Among crystals that contain silicon, one crystal with the wanted Debye temperature

Here, 12 crystals that contain silicon are candidates for a Debye temperature of 523.59 K, with a tolerance of 10.00 K. Their Debye temperatures are calculated singly with PBEsol, run in VASP, until one fits. The table below lists the candidates together with their mean nearest-neighbour distance, as obtained in earlier calculations.

```
candidate	structure	mean nearest-neighbour distance (Å)
Si5Sn3	P-4m2	2.51
SiGe2SnO8	Cmmm	1.86
SiGe	NiAs type	2.60
Si2Ge	I4_1/amd	2.37
TiSiSn2O8	P-1	1.87
ZrHf3Si4S4	I4mm	2.57
Si7Sn	Pmm2	2.38
ZnSiO3	R32	1.84
Hf3SiO8	Immm	1.91
Ge2SiN4	spinel	1.85
Si3Sn	R3m	2.41
NbPdSi	Pnma	2.50
```

Among crystals that contain silicon, previous calculations indicate that a larger mean nearest-neighbour distance usually goes with a lower Debye temperature. This trend informs which candidate to examine next.

Calculated first, SiGe has a Debye temperature of 317.53 K.

Since the value is too low, the next candidate should have a smaller mean nearest-neighbour distance. Si2Ge, with 2.37 Å, gives 496.29 K.

Too low, then. Moving to a smaller mean nearest-neighbour distance leads to Hf3SiO8 (1.91 Å), for which the calculation returns 528.75 K.

That matches the target of 523.59 K, so this crystal is the one being looked for.